**Identifying a crystal with a specified density among crystals that contain oxygen**

The task is to identify, among 16 crystals that contain oxygen, one with a density of 4.222 g/cm³ within 0.200 g/cm³. Calculations with MACE-MPA-0 in MACE 0.3.16 are carried out for one candidate at a time. The mean atomic mass of each candidate is already known and is listed in the following table.

```
candidate	structure	mean atomic mass (u)
TaSbO5	Cc	55
SiGePbO6	P2	45
BaSr3I4O2	Cm	94
Al2CdS2O2	Imma	37
Ca2TiSiO6	P4/mmm	25
SrTiSnPbO6	Pmmm	56
BaSrHfTiO6	I-4	55
YGa3B4O12	R32	27
Mg2AlInP2O10	P2_1	26
ZrGeO4	P2/c	38
Sn3O4	P4_2/mbc	60
Hf3TiO8	P2/m	59
CsLaTa2O6	Fm-3m	73
La3NbO7	Cmcm	57
Y2TiMnO6	P4/mmm	38
Ce2HfO6	I4/mmm	62
```

For crystals that contain oxygen, a higher mean atomic mass has mostly been accompanied by a higher density in earlier results. This relation is used to direct the search.

The search started from La3NbO7, for which the calculated density is 6.162 g/cm³. The result lies above the target. Accordingly, Al2CdS2O2 was selected, whose mean atomic mass of 37 u is lower. Its calculation yielded 4.297 g/cm³. This crystal meets the requirement, and the search is accordingly closed.